There are 12 crystals that contain yttrium to choose from. The aim is an effective electron mass of 0.314 mₑ, within 0.010 mₑ. Candidates are calculated one after the other with PBEsol in VASP 6.6.1. Each candidate's minimum direct gap is available from earlier calculations. These values appear in the table that follows.

```
candidate,structure,minimum direct gap (eV)
Lu2YAlO6,I4/m,3.0
YGaO3,R32,3.3
YGa2InO6,R32,2.0
YInS2,R3m,1.6
Sr2YInSe5,Cmc2_1,1.3
Na5YSe2S2,P2_1,2.6
Y3ClO4,P4/mmm,2.0
Y5InN6,P2/m,0.6
Y2AlIn3N6,Cm,0.6
LuY3Si6N8O6,Cm,3.3
Y2Ga3N5,I4/mmm,0.4
YGa2BN4,Cm,1.5
```

Earlier results for crystals that contain yttrium show a pattern. Those with a larger minimum direct gap mostly have a larger effective electron mass. This guides the choice of candidates. The search starts with YGaO3, which gives 0.360 mₑ. The result lies above the target. We therefore turn to a crystal with a smaller minimum direct gap: Lu2YAlO6, at 3.0 eV. Its value is 0.355 mₑ. The value is too high. A smaller minimum direct gap is called for, so Na5YSe2S2 comes next (2.6 eV). The result is 0.320 mₑ. This is the crystal we were looking for.